Among 12 crystals of four elements, is there one whose maximum zone-centre phonon frequency without LO shift comes to 513.7 cm⁻¹, within 20.0 cm⁻¹? The maximum zone-centre phonon frequency without LO shift of each candidate is worked out in turn, using PBEsol in GPAW 26.7.0.

The table that follows sets out the volume per atom for each candidate, taken from earlier calculations.

| candidate | structure | volume per atom (Å³) |
|---|---|---|
| Ba2SnPbO6 | Fm-3m | 14.8 |
| ZnPb2Te2S | P-3m1 | 26.9 |
| HfTiCN | P4/mmm | 10.8 |
| Ca2BiSbO6 | C2/m | 13.9 |
| K2CdSiS4 | I-42m | 27.3 |
| YZnAgP2 | P3m1 | 18.7 |
| BaYSiH | P-6m2 | 24.2 |
| HgPb2Te2S | P3m1 | 37.9 |
| InCd2AuSe4 | I-42m | 27.6 |
| ZnSnSeS | R3m | 26.9 |
| K2GaCuCl6 | Fm-3m | 22.8 |
| CaAlSbO | P6_3mc | 21.2 |

For crystals of four elements, past results indicate that the volume per atom and the maximum zone-centre phonon frequency without LO shift tend to move in opposite directions. A larger volume per atom therefore points to a lower maximum zone-centre phonon frequency without LO shift, which informs the next choice.

1. Beginning with HfTiCN, we obtain a maximum zone-centre phonon frequency without LO shift of 654.9 cm⁻¹.
2. To bring the value down, the next choice has a larger volume per atom: Ba2SnPbO6, at 14.8 Å³, giving 705.4 cm⁻¹.
3. Contrary to the rule of thumb, Ba2SnPbO6 takes us further from the target, a reminder that the volume per atom is not the whole story. We carry on. Since the value is above the target, a crystal with a larger volume per atom comes next. CaAlSbO, whose volume per atom is 21.2 Å³, yields 756.0 cm⁻¹.
4. Here the rule of thumb fails: the value for CaAlSbO moves away from the target, so the volume per atom cannot be all that matters. The search carries on. Since the value is above the target, a crystal with a larger volume per atom comes next. K2CdSiS4, whose volume per atom is 27.3 Å³, yields 518.9 cm⁻¹.

This crystal is the one the search set out to find.